### Finding the pressure that gives CsLaCl4 (R-3m) a set volume per atom

We want the pressure at which the volume per atom of CsLaCl4 (R-3m) reaches 29.6 Å³, within 0.2 Å³. SevenNet-0 calculations in SevenNet answer this. We restrict the search to the settings we can compute, which are 0, 1.5, 3, 4.5 and 6 GPa.

We begin with 0 GPa. This gives 34.6 Å³.

Our current result is too high. Because pressure lowers the volume per atom, we choose 1.5 GPa next. That run gives 32.5 Å³.

Fit a straight line to the last two points. It predicts the target at about 3.6 GPa. At 3 GPa, the nearest setting, we obtain 31.1 Å³.

A straight line through the last two runs reaches the target at about 4.6 GPa. The nearest available setting is 4.5 GPa. It gives 30.0 Å³.

One step more in the same direction: 6 GPa. The result is 29.0 Å³.

The target of 29.6 Å³ sits between the results of 4.5 GPa and 6 GPa, two adjacent settings. Neither is close enough. So the search stops here. The nearer one is 4.5 GPa, which gives 30.0 Å³. A straight line between them meets the target at about 5.1 GPa.

The table below gives the runs in the sequence they were made.

```
pressure (GPa)  volume per atom (Å³)
0                               34.6
1.5                             32.5
3                               31.1
4.5                             30.0
6                               29.0
```